The task is to find out at which share of Si replaced by Ge the mean nearest-neighbour distance of HfSiO4 (F-43m) equals 1.68 Å, within 0.01 Å, using calculations with MACE-MPA-0+D3(BJ) in MACE 0.3.16. For this question, the runs are limited to 0, 25, 50, 75 and 100 %. Other settings cannot be computed here.

For a start, we try 25 %, which gives 1.70 Å. This value is above the target. With only one run, we cannot yet tell which direction helps, so we try 0 % next and get 1.68 Å. We have hit the target of 1.68 Å closely enough, so no more runs are needed. In total the search took two runs.